The question here is which of 12 crystals of four elements reaches a Young's modulus of 126.11 GPa, within 3.00 GPa. Candidates are calculated one after the other with optB88-vdW, using CP2K 2026.2.

Earlier calculations give the mean nearest-neighbour distance for every candidate, as shown in the following table.

```json
[
  {"candidate": "AlGaInAs3 (P3m1)", "mean nearest-neighbour distance (Å)": 2.52},
  {"candidate": "AlIn2Sb2P (I-4m2)", "mean nearest-neighbour distance (Å)": 2.67},
  {"candidate": "Cd4TeSeS2 (P4mm)", "mean nearest-neighbour distance (Å)": 2.68},
  {"candidate": "AlGa2As2P (I-4m2)", "mean nearest-neighbour distance (Å)": 2.44},
  {"candidate": "Pb4TeSeS2 (Pm)", "mean nearest-neighbour distance (Å)": 2.93},
  {"candidate": "HfPtSe2S2 (Pm)", "mean nearest-neighbour distance (Å)": 2.50},
  {"candidate": "InSnPBr (R3m)", "mean nearest-neighbour distance (Å)": 2.89},
  {"candidate": "BiSbTeSe2 (R3m)", "mean nearest-neighbour distance (Å)": 2.97},
  {"candidate": "Al6Sb3As2P (Cm)", "mean nearest-neighbour distance (Å)": 2.50},
  {"candidate": "Al3BAs2P2 (P3m1)", "mean nearest-neighbour distance (Å)": 2.27},
  {"candidate": "NbWTe2Se2 (P3m1)", "mean nearest-neighbour distance (Å)": 2.67},
  {"candidate": "AlGaInSb3 (P3m1)", "mean nearest-neighbour distance (Å)": 2.73}
]
```

Within crystals of four elements, previous results show an opposite trend between the two properties: as the mean nearest-neighbour distance increases, the Young's modulus mostly decreases. The next candidate is chosen with this in mind.

The first candidate is NbWTe2Se2, and its Young's modulus comes out as 53.33 GPa.

To bring the result up, the search picks a crystal with a smaller mean nearest-neighbour distance: AlGa2As2P (2.44 Å). It gives 106.95 GPa.

Too low, so the next choice is Al3BAs2P2, whose mean nearest-neighbour distance is smaller (2.27 Å). The result is 125.04 GPa.

This crystal meets the target of 126.11 GPa, which ends the search.